Using GPAW 26.7.0 with revPBE, we calculate the band gap of 10 crystals that contain silicon one at a time, until one reaches 5.704 eV within 0.200 eV. Before these calculations, the crystal structures were relaxed with PBEsol.

For guidance, the known mean atomic mass of every candidate is listed here.

| candidate | structure | mean atomic mass (u) |
|---|---|---|
| SiO2 | P6_3/mmc | 20.0 |
| HfSi5N8 | I-4 | 30.8 |
| V3Si | Pm-3n | 45.2 |
| IrRuSiGe | P4mm | 98.5 |
| HfPdSi | Pnma | 104.3 |
| TiSi3C4 | P3m1 | 22.5 |
| Co3PtSi8 | Pmmm | 49.7 |
| SiO2 | Fddd | 20.0 |
| TiNbSi2Ge2 | C2 | 57.0 |
| SnSiO4 | P2_1/c | 35.1 |

Among crystals that contain silicon, a higher mean atomic mass has mostly gone with a smaller band gap in earlier results, and the search uses this as a guide.

We start with SnSiO4, which gives 2.217 eV.

The value lies below the target. Next is SiO2 (P6_3/mmc), whose mean atomic mass of 20.0 u is lower, and it gives 5.650 eV.

With this result, the crystal that was looked for is found after two runs.